We search 9 crystals of space group P-43m for a crystal whose effective electron mass is 0.24 mₑ to within 0.02 mₑ. Each candidate is calculated separately with r2SCAN, using VASP. The atomic positions and cell shapes had already been relaxed with PBEsol, not with the method used for these calculations. The table below gives the band gap for each candidate, taken from earlier calculations.

| candidate | band gap (eV) |
|---|---|
| GaB3P4 | 0.562 |
| Mg4GeBr4 | 1.137 |
| Ca4Cl5F3 | 5.772 |
| Nb4Co4SiGe3 | 1.232 |
| Si3PbC4 | 2.376 |
| Si3C5 | 1.651 |
| Si3Ge5 | 0.669 |
| Mg3CdO4 | 2.633 |
| Zr3HfS8 | 1.280 |

Earlier results for crystals of space group P-43m show that those with a larger band gap mostly have a larger effective electron mass, and we use this to guide the choice.

Zr3HfS8 is the first candidate. Its result is 0.46 mₑ. The result lies above the target, so we pick Si3Ge5, whose band gap of 0.669 eV is smaller. Its result is 0.12 mₑ. A linear estimate from the last two results places the target near a band gap of 0.885 eV. The nearest remaining candidate is Mg4GeBr4 (1.137 eV), which yields 0.15 mₑ. Since the result is below the target, the next candidate should have a larger band gap. We choose Nb4Co4SiGe3 (1.232 eV), which gives 0.25 mₑ. That is within the tolerance, so the search ends with this crystal.